At what biaxial strain in the (001) plane does TbSe (rock salt) reach a density of states near the Fermi level of 5.18 states/eV per atom, to within 0.02 states/eV per atom? Calculations with PBE in FLEUR answer this. The crystal structures were relaxed beforehand with PBEsol. The set of possible runs is fixed: -2, -1, 0, +1 and +2 %.

We start at +1 %, which gives 5.06 states/eV per atom.
The value is too low, but one run alone does not tell us which way to move. A second run at −1 % gives 4.84 states/eV per atom.
Drawing a straight line through the last two results puts the target at roughly +2.1 %. We therefore run at +2 %, the closest setting available, and get 5.18 states/eV per atom.
That is close enough to the target of 5.18 states/eV per atom, and the search stops after three runs.

All of the runs above are collected in the following table, in the order in which they were made.

```
strain (%)  DOS within 0.2 eV of the Fermi level (states/eV per atom)
1                                                                5.06
−1                                                               4.84
2                                                                5.18
```